Tuning the mean nearest-neighbour distance of NaSn2As2 (R-3m) by strain along [1-100] under uniaxial stress

At which strain along [1-100] under uniaxial stress does NaSn2As2 (R-3m) reach a mean nearest-neighbour distance of 2.7626 Å, within 0.0006 Å? We determine this by PBEsol calculations with GPAW 26.7.0. Each run must use one of the settings -1.2, 0, +1.2 and +2.4 %. Other settings are not available.

We start at 0 % and obtain 2.7605 Å. Known from physics: stretching a crystal usually moves its atoms apart. With the current value too low, the search moves to +2.4 % and obtains 2.7626 Å. This lies within the tolerance around the target of 2.7626 Å, so the search ends after two runs.